**How the maximum zone-centre phonon frequency without LO shift of AlGa2N3 (R3) depends on biaxial strain in the (0001) plane: status of the search**

My target is a maximum zone-centre phonon frequency without LO shift of 668.19 cm⁻¹ for AlGa2N3 (R3), with a tolerance of 2.00 cm⁻¹. I vary the biaxial strain in the (0001) plane and calculate each setting with PBE in the unnamed code. For this question I am limited to the settings -1.2, 0, +1.2 and +2.4 %, and I cannot place runs between them.

At 0 % I get 676.15 cm⁻¹. The value is too high so far. With only one point the direction is unknown, so next I calculated at -1.2 % and got 695.63 cm⁻¹.

Since the result moved away from the target, I reversed direction to +1.2 %. There the value is 667.49 cm⁻¹. That is close enough to the target of 668.19 cm⁻¹, and the search ends here. Interpolated between my runs, a value of exactly 668.19 cm⁻¹ corresponds to roughly +1.10 %.